## A wanted density and where to find it among crystals that contain phosphorus

We now ask which of 15 crystals that contain phosphorus has a density of 4.9 g/cm³, within 0.1 g/cm³, calculating the density for one candidate at a time with MACE-MPA-0 in MACE 0.3.16. To steer the search we use the mean atomic mass, which is already known for every candidate, as shown in the table below.

<table>
<tr><th>candidate</th><th>mean atomic mass (u)</th></tr>
<tr><td>CuSnP2 (I-42d)</td><td>61.1</td></tr>
<tr><td>In3BiAsP (Pm)</td><td>109.9</td></tr>
<tr><td>Al2In2AsP3 (Pmm2)</td><td>56.4</td></tr>
<tr><td>In8As7P (I-42m)</td><td>92.1</td></tr>
<tr><td>AlGa4P2N3 (R3m)</td><td>41.0</td></tr>
<tr><td>Al2GaBP4 (Pmm2)</td><td>32.3</td></tr>
<tr><td>NaPTeSe (P3m1)</td><td>65.1</td></tr>
<tr><td>NaZnP (P4/nmm)</td><td>39.8</td></tr>
<tr><td>InBPN (Pmc2_1)</td><td>42.7</td></tr>
<tr><td>AlIn4Sb3P2 (Imm2)</td><td>91.3</td></tr>
<tr><td>In3BP2N2 (P-4m2)</td><td>55.7</td></tr>
<tr><td>Ag3P (ReO3 type)</td><td>88.6</td></tr>
<tr><td>Sc2PI3 (P4/mmm)</td><td>83.6</td></tr>
<tr><td>ZrTaPC (P4/mmm)</td><td>78.8</td></tr>
<tr><td>Ba2Na3SrP3 (Amm2)</td><td>58.2</td></tr>
</table>

Earlier results for crystals that contain phosphorus show that those with a higher mean atomic mass mostly have a higher density, and this guides our choice among the candidates.

The first candidate is In3BP2N2, and the calculation gives a density of 5.4 g/cm³. This is too high, so a crystal with a lower mean atomic mass is chosen next: AlGa4P2N3, with a mean atomic mass of 41.0 u. It gives 4.6 g/cm³. If we draw a straight line through the last two results, the target falls at a mean atomic mass of roughly 46.5 u. The closest remaining candidate is InBPN, at 42.7 u, which yields 4.9 g/cm³. The result lies close enough to the target of 4.9 g/cm³, and this crystal is therefore the one sought.